The pressure at which the lattice parameter c of In2CdSe4 (I-42m) reaches 11.423 Å, within 0.040 Å, is sought here by calculations with PBE in GPAW. The settings considered here are restricted to 0, 1.5, 3 and 4.5 GPa.

The search is begun at 3 GPa, where 11.596 Å is found.

It is known that pressure usually shortens the lattice parameters. With the current value too high, the calculation was therefore repeated at 4.5 GPa, which yielded 11.412 Å.

This lies within the tolerance, and the search was concluded after two runs.

An exact value of 11.423 Å would correspond, by interpolation between the runs, to roughly 4.41 GPa.